**Which of the antimony-doped crystals that contain sulfur has the wanted substitution energy?**

Among 9 antimony-doped crystals that contain sulfur, we want one whose substitution energy is 1.91 eV, within 0.09 eV. The substitution energy comes from PBEsol calculations in VASP, one crystal at a time. For each candidate, the change in volume per atom is known from earlier work. Here are the values.

| candidate | crystal structure | defect | change in volume (%) |
|---|---|---|---|
| Zn5Te4S | R3m | Sb-doped, cell of 40 atoms | 1.84 |
| Pb2TeS | P4/mmm | Sb-doped, cell of 32 atoms | −0.74 |
| PdPtS2 | Pmm2 | Sb-doped, cell of 32 atoms | 2.45 |
| Mg6SeS5 | P3m1 | Sb-doped, cell of 48 atoms | 1.00 |
| PbSnS2 | Pmmm | Sb-doped, cell of 24 atoms | 1.70 |
| BaAg2SnS4 | I222 | Sb-doped, cell of 32 atoms | 0.33 |
| ZnGa2S4 | I-4 | Sb-doped, cell of 35 atoms | 4.42 |
| Mg4Se3S | Pm | Sb-doped, cell of 32 atoms | 2.62 |
| Mg2HgSeS2 | P3m1 | Sb-doped, cell of 24 atoms | 0.95 |

Earlier results for antimony-doped crystals that contain sulfur show a pattern. Those with a larger change in volume per atom mostly have a higher substitution energy. This guides our choice.

For Sb-doped Pb2TeS, the first candidate, the substitution energy is 1.15 eV. The result is too low. Next comes a crystal with a larger change in volume per atom. We take Sb-doped BaAg2SnS4 (0.33 %) and get 1.46 eV. A straight line through the last two results puts the target at a change in volume per atom of about 1.88 %. Of the crystals left, Sb-doped Zn5Te4S comes nearest, with 1.84 %. It gives 1.92 eV. This is the crystal we were looking for.